Tuning the in-plane stress of TiCu (P4/nmm) by biaxial strain in the (110) plane

Using VASP with optB88-vdW, runs at several values of the biaxial strain in the (110) plane are made until the in-plane stress of TiCu (P4/nmm) is within 0.60 GPa of 4.62 GPa. Runs are available only at the following settings: -3, -1.5, +1.5 and +3 %.

At -3 %, the starting point, the result is -9.12 GPa. At this point the value is too low. We know that more stretching needs more tensile stress. Following that, the next choice is +1.5 %, and the result is 3.43 GPa.

Going the same way a bit further, the run at +3 % gives 6.49 GPa. Between +1.5 % and +3 % there is no available setting, and neither of them comes within the tolerance of the target. The target, 4.62 GPa, still lies between their two results. The closer of the pair is +1.5 %, at 3.43 GPa, and a straight-line estimate places the target at about +2.1 %.